Which of 10 crystals that contain tantalum has a Young's modulus of 272.98 GPa, within 10.00 GPa? The Young's modulus is calculated for one candidate at a time with MACE-MPA-0 in MACE 0.3.16. The table below lists the volume per atom of each candidate, taken from earlier calculations.

```
candidate	structure	volume per atom (Å³)
TaNb4N5	Amm2	10.91
TaMo2	CdI2 type	16.44
Ta2NbN3	P-6	11.35
Ta2VMoC4	C2/m	10.50
Zr3Ta2CrC6	P3m1	11.63
TiTa2Co9	R3m	12.08
TiTa2Co8W	P3m1	12.50
ZrTaAl4	Imma	17.01
Sr2LaTaP4	C2/m	24.66
TaSbP4O10	Pc	15.27
```

The choice of candidates is guided by earlier results for crystals that contain tantalum: there, a larger volume per atom mostly comes with a lower Young's modulus.

1. For the first candidate, Ta2VMoC4, the calculation gives 473.82 GPa.
2. The result is above the target. The search therefore moves to a crystal with a larger volume per atom, TaMo2 (16.44 Å³), which gives 268.36 GPa.

That meets the target of 272.98 GPa within the tolerance, and the search stops after two runs.